We search 14 crystals of space group R3m for a minimum optical phonon frequency of 50.88 cm⁻¹, with a tolerance of 4.00 cm⁻¹. Candidates are calculated one by one using PBEsol in SIESTA.

Previous calculations provide the volume per atom of each candidate. The table lists them.

| candidate | volume per atom (Å³) |
|---|---|
| ZnAlInO4 | 11.9 |
| SiGeSn2 | 28.2 |
| MgPbSeS | 23.4 |
| Al2AsP | 22.0 |
| In2AsN | 21.8 |
| GaInSbAs | 29.1 |
| Al2SbP | 24.9 |
| Li4NiHg2Sn | 15.8 |
| In7As3P4 | 27.1 |
| AlTlAsP | 25.3 |
| Tl3AsO3 | 19.9 |
| Li2AlGaGe2 | 17.9 |
| LiBS2 | 15.0 |
| Al2PN | 15.2 |

Earlier results for crystals of space group R3m suggest a rule. Those with a larger volume per atom mostly show a lower minimum optical phonon frequency, and this steers the choice. First we calculate In7As3P4: the minimum optical phonon frequency is 26.42 cm⁻¹. The value is too low. MgPbSeS, with a smaller volume per atom of 23.4 Å³, comes next and gives 78.91 cm⁻¹. The last two results, joined by a straight line, point to a volume per atom near 25.4 Å³. Running AlTlAsP, whose volume per atom of 25.3 Å³ is the nearest among those left, gives 48.82 cm⁻¹. This crystal is the one that was looked for, and the search ends.